Here the question is which of 13 crystals that contain zinc reaches a volume per atom of 23.262 Å³, within 0.600 Å³. The candidates are calculated with rev-vdW-DF2 in VASP, one at a time. For each candidate we already know the mean atomic mass, as the following table shows.

```
candidate,structure,mean atomic mass (u)
ZnGe2SnO4,I4mm,49.17
ZnPbNCl,P3m1,80.51
Y2ZnS4,spinel,53.06
ZnPb2Se3,I4/mmm,119.45
TiZnCu2S4,I-42m,46.07
MgZnCl4,P-4m2,38.58
ZnSnO3,R-3,46.42
Zn2Sb2O5,P-3m1,50.47
HfZnGa2O6,P-6m2,47.93
Zn2In2S5,R3m,57.86
ZnPbSe2,Cm,107.63
ZnGeSn2O4,P4mm,54.93
ZnHgSe2,R3m,105.98
```

In earlier results for crystals that contain zinc, the mean atomic mass and the volume per atom have mostly risen together, so that a higher mean atomic mass usually means a larger volume per atom. We follow this pattern when choosing the next candidate. The search starts with ZnPb2Se3, which gives 26.531 Å³. Too high. ZnHgSe2, with a lower mean atomic mass of 105.98 u, comes next. It yields 26.436 Å³. This is too high, so a crystal with a lower mean atomic mass comes next: Zn2In2S5, with 57.86 u. It gives 22.217 Å³. That is too low, so the next candidate should have a higher mean atomic mass: ZnPbNCl, at 80.51 u. It gives 22.922 Å³. This crystal therefore meets the target, and the search stops after four runs.